# The elastic constant C11 of crystals of space group R-3m and a search for a target value

There are 11 crystals of space group R-3m to choose from. The aim is an elastic constant C11 of 87 GPa, within 20 GPa. Candidates are calculated one after the other with PET-OMat-S+D3(BJ) in UPET 0.3.1. For each candidate, earlier calculations provide the volume per atom. The table collects these values.

| candidate | volume per atom (Å³) |
|---|---|
| TaVO4 | 9.9 |
| Hf3Si3N8 | 10.7 |
| Sb2Se3 | 26.5 |
| Cs4MnAs2Cl12 | 29.4 |
| ZnSiN2 | 8.6 |
| MgZrN2 | 11.3 |
| YInN2 | 13.5 |
| HfGe5N8 | 10.6 |
| Sb2Te3 | 31.9 |
| Bi2S3 | 25.5 |
| Mg2PI | 22.7 |

We use a rule from earlier results for crystals of space group R-3m. In these crystals, the elastic constant C11 mostly falls as the volume per atom rises. So a larger volume per atom points to a lower elastic constant C11.

The first crystal tried is MgZrN2. The result is 431 GPa. This is above the target. A larger volume per atom should help. Cs4MnAs2Cl12 has a volume per atom of 29.4 Å³, and its result is 30 GPa. Drawing a straight line through the two latest results gives a volume per atom of about 26.8 Å³. The nearest candidate left is Sb2Se3, with a volume per atom of 26.5 Å³. Its result is 80 GPa. The value meets the target of 87 GPa. The search ends with this crystal.